The question here is at which pressure the effective hole mass of Sr2MnGeO6 (P-3m1) reaches 2.653 mₑ, within 0.009 mₑ. Calculations with PBEsol in VASP are used to answer it. Within this work, runs are possible at 0, 3, 4.5 and 6 GPa and at no other settings.

Starting at 0 GPa, the calculation gives 2.779 mₑ. A value that is too high at an end of the range leaves just one direction to go. So the search moves to 3 GPa. This run gives 2.691 mₑ.

Drawing a straight line through the last two results puts the target at about 4.3 GPa, so the next run is at 4.5 GPa, the nearest setting available. It gives 2.659 mₑ. Since this result is close enough to the target of 2.653 mₑ, the search ends.